# Tuning the in-plane stress of Li3N (P6/mmm) by biaxial strain in the (10-10) plane

For Li3N (P6/mmm), the in-plane stress depends on the biaxial strain in the (10-10) plane. This search finds the biaxial strain in the (10-10) plane that gives an in-plane stress of 2.2 GPa, within 0.4 GPa. The calculations are done with PET-MAD-S 1.6 in UPET. Only the settings -3, -1.5, +1.5 and +3 % are available for runs.

Run one uses -3 %. It yields -4.3 GPa. The value so far is too low. Since more stretching needs more tensile stress, the next setting is taken from the side this points to. That setting is -1.5 %. It gives -2.0 GPa. Fitting a straight line to the last two runs gives an estimate of +1.2 %. The run is made at +1.5 %, the nearest available setting. The result is 1.9 GPa. The target of 2.2 GPa is reached within the tolerance. The search stops after three runs.